### Finding the pressure that gives Cu2AgSn (F-43m) the wanted volume per atom

At what pressure does Cu2AgSn (F-43m) reach a volume per atom of 15.56 Å³, within 0.10 Å³? To find out, I run calculations with PW91 in GPAW. Runs are possible only at the following settings: 0, 4, 8 and 16 GPa.

I start at 0 GPa, which gives 16.50 Å³. So far the result is too high. It is known that pressure lowers the volume per atom. That points to 8 GPa as the next setting, and it gives 15.36 Å³.

Between 0 GPa and 8 GPa the value passes the target, so 4 GPa is next. It gives 15.87 Å³. Between 4 GPa and 8 GPa the result passes the target of 15.56 Å³, but neither of these two neighbouring settings lands within the tolerance. The nearest result is 15.36 Å³, from 8 GPa. A straight-line estimate puts the target at about 6.4 GPa.

The runs described so far are listed below in the order in which they were done.

| pressure (GPa) | volume per atom (Å³) |
|---|---|
| 0 | 16.50 |
| 8 | 15.36 |
| 4 | 15.87 |